## Search of films that contain mercury for a specified value of electron affinity

This section describes a search among 14 films that contain mercury for one whose electron affinity equals 4.371 eV, within 0.040 eV. Each candidate is calculated individually with PBE in VASP.

The table below lists the previously calculated band gap for each of the candidates.

| candidate | crystal structure | film | band gap (eV) |
|---|---|---|---|
| CdHg4S5(100) | I-4m2 | 6.4 Å | 0.90 |
| Cd3Hg3Te2Se4(11-20) | – | 7 Å, Se at the surface | 0.77 |
| CdHgTeS(11-20) | R3m | 4.5 Å | 1.54 |
| CdHgTeSe(11-20) | – | 9 Å, Te at the surface | 1.16 |
| Cd4HgS5(100) | I-4m2 | 6.3 Å | 1.44 |
| HgTe(10-10) | P3_221 | 6.9 Å | 0.64 |
| ZnHgTeSe(11-20) | R3m | 4.4 Å | 1.72 |
| MgHg4S5(11-20) | R3m | 6.3 Å | 1.16 |
| Zn2Hg2TeSe2S(11-20) | R3m | 6.4 Å | 1.14 |
| ZnCdHg2S4(010) | Cm | 6.2 Å | 1.36 |
| Na2HgO2(100) | I4/mmm | 3.5 Å | 1.61 |
| HgSe(11-20) | wurtzite | 6.6 Å | 1.01 |
| ZnCd2Hg2Te5(11-20) | R3m | 9.3 Å | 1.02 |
| Zn2Hg2SeS3(11-20) | P3m1 | 4.1 Å | 1.84 |

In earlier results for films that contain mercury, those with a larger band gap have mostly shown a smaller electron affinity. The search makes use of this relation when selecting candidates.

The first candidate is HgSe(11-20), whose electron affinity comes out as 4.579 eV. Since the result exceeds the target, the next candidate should have a larger band gap. Zn2Hg2TeSe2S(11-20), at 1.14 eV, is selected and yields 4.371 eV. At 4.371 eV, the value for Zn2Hg2TeSe2S(11-20) is sufficiently close to 4.371 eV, completing the search after two runs.